Pressure required for a specified lattice parameter a in MoB2 (P6/mmm)

Objective: find the pressure at which the lattice parameter a of MoB2 (P6/mmm) reaches 2.999 Å, within 0.002 Å. Method: PET-MAD-S 1.6 calculations in UPET. Calculations can be carried out for 0, 4, 8, 12 and 16 GPa only, and at no other setting.

At 0 GPa, the first result is 3.025 Å. Status: too high. Because pressure usually shortens the lattice parameters, the search moves to 4 GPa, which yields 3.011 Å.

The last two runs, joined by a straight line, give an estimate of about 7.4 GPa. The next run is at 8 GPa, the nearest setting available, and gives 2.998 Å. This is within tolerance of the target, and the search ends.

The following table records each run described above, in the order performed.

```
pressure (GPa)  a (Å)
0               3.025
4               3.011
8               2.998
```